### Finding the share of Sb replaced by As that gives Ga2SbP (P-4m2) a target shear modulus

This search looks for the share of Sb replaced by As that brings the shear modulus of Ga2SbP (P-4m2) to 51.29 GPa, to within 0.70 GPa, using r2SCAN calculations in the unnamed code. Calculations can be performed at 0, 33.3, 66.7 and 100 % only.

Starting at 66.7 %, the run returns 49.35 GPa.
The result lies below the target. To find the direction, a second run at 33.3 % is needed, and it gives 46.28 GPa.
A straight line through the last two runs reaches the target at about 88 %. The nearest available setting is 100 %, which gives 52.62 GPa.
Between 66.7 % and 100 % the result passes the target of 51.29 GPa, but both values stay outside the tolerance and no further setting is available. The best result is 52.62 GPa, at 100 %. A straight line through the two results reaches the target at about 86 %.